**A wanted elastic constant C44 among crystals of space group P6/mmm**

Among 13 crystals of space group P6/mmm, we seek one whose elastic constant C44 is 233.90 GPa, to within 9.00 GPa. Runs in UPET with PET-OMAD-S give the elastic constant C44 candidate by candidate. From earlier calculations, the candidates have the following formation energies:

| candidate | formation energy (eV/atom) |
|---|---|
| BaSrCd10 | -0.2500 |
| HfNb3B8 | -0.8593 |
| TaB2 | -0.7194 |
| Na2Tl | -0.0912 |
| SrGa2Ir3 | -0.4603 |
| NbB2 | -0.7843 |
| CdCu5 | 0.0938 |
| YSi2 | -0.6210 |
| Hf3AlB8 | -0.7701 |
| TiNbB4 | -0.9730 |
| ScNbB4 | -0.9184 |
| SrPd5 | -0.3355 |
| LiZn2 | -0.1662 |

In crystals of space group P6/mmm, a higher formation energy usually comes with a lower elastic constant C44, according to earlier results. The search relies on this.

For CdCu5, the first candidate, the calculation gives 40.43 GPa. That is too low, so the next candidate has a lower formation energy: YSi2, at -0.6210 eV/atom. It gives 46.67 GPa. The result stays under the target. The next candidate, TiNbB4, has a lower formation energy (-0.9730 eV/atom) and gives 234.05 GPa. The result matches the target of 233.90 GPa within the tolerance. This is the crystal the search looks for.